The aim was to find the biaxial strain in the (001) plane for which the in-plane stress of ZnGa4CdO8 (C2/m) equals -3.3 GPa to within 0.3 GPa. To this end, PBE calculations were run with VASP. The accessible settings are restricted to -1, -0.5, +0.5 and +1 %, and no runs are possible at any other value.

A first calculation was made at +0.5 %, yielding 1.5 GPa.

So far the result is too high. It is known that more stretching needs more tensile stress. Accordingly, -1 % is chosen as the next setting, and -3.1 GPa is obtained. The tolerance is met, and the search is concluded with two runs in total.